**Screening crystals of space group P4/mmm by bulk modulus**

Which of 10 crystals of space group P4/mmm reaches a bulk modulus of 119.60 GPa, within 3.00 GPa? We answer this with PBE in VASP 6.6.1, calculating one candidate at a time. Earlier calculations supply these values of the mean nearest-neighbour distance for the candidates:

```
candidate  mean nearest-neighbour distance (Å)
Ba2ZrNbO6                                 2.25
CaTiSO2                                   2.21
ZrGe2SnO6                                 2.21
NbAlPb2O6                                 2.11
ZrHfSi2                                   2.69
CoRuSi2                                   2.46
Na2TaNbO6                                 2.15
MnFeNi2                                   2.53
ZrSnPb2O6                                 2.24
CsAgF2                                    2.79
```

Earlier results for crystals of space group P4/mmm show that those with a larger mean nearest-neighbour distance mostly have a lower bulk modulus. This guides the choice among the candidates.

We start with Na2TaNbO6, whose bulk modulus comes out as 188.41 GPa. Since the value is too high, we move to a larger mean nearest-neighbour distance and calculate CoRuSi2 (2.46 Å), which yields 234.28 GPa. Against the rule of thumb, CoRuSi2 lands further from the target. The mean nearest-neighbour distance alone does not decide the outcome. Since the value is too high, we move to a larger mean nearest-neighbour distance and calculate CsAgF2 (2.79 Å), which yields 30.35 GPa. A linear estimate through the last two results gives a mean nearest-neighbour distance of about 2.65 Å for the target. ZrHfSi2, at 2.69 Å, comes closest among those left and yields 116.88 GPa. This crystal reaches the target of 119.60 GPa within the tolerance, and the search stops.